### GaInP2 (P3m1): setting formation energy by share of Ga replaced by Al

At which share of Ga replaced by Al does GaInP2 (P3m1) reach a formation energy of -0.292 eV/atom, within 0.005 eV/atom? Runs with PBEsol in Quantum ESPRESSO answer this. The grid of settings is fixed at 0, 25, 50, 75 and 100 %, so every run has to use one of these.

The first calculation, at 100 %, returns -0.370 eV/atom. Run one sat at the edge of the available settings and came out too low. With one side left to search, 75 % is next. Result: -0.345 eV/atom.

A straight line through the last two runs reaches the target near 22 %. Nearest available setting 25 % gives -0.295 eV/atom. Close enough to the target of -0.292 eV/atom. Search finished.

For reference, the full sequence of runs is collected in the following table.

| share replaced (%) | formation energy (eV/atom) |
|---|---|
| 100 | -0.370 |
| 75 | -0.345 |
| 25 | -0.295 |